**Finding the share of As replaced by Sb that gives Al4As3P (Pmm2) a chosen lattice parameter c**

For Al4As3P (Pmm2), we search for the share of As replaced by Sb that brings the lattice parameter c to 5.98 Å within 0.02 Å. Each run is an r2SCAN calculation in VASP. The choice is limited to 0, 33.3, 66.7 and 100 %. Runs at other settings are not possible.

At 0 %, the first calculation gives 5.62 Å. Because the first run already sat at the end of the range and came out too low, every remaining setting lies on one side of it. We therefore continued with 33.3 % and obtained 5.74 Å. Drawing a straight line through the last two results, we expect the target at about 100 %. The nearest setting we can use is 100 %, and it gives 5.99 Å. That is close enough to the target of 5.98 Å, and the search stops after three runs.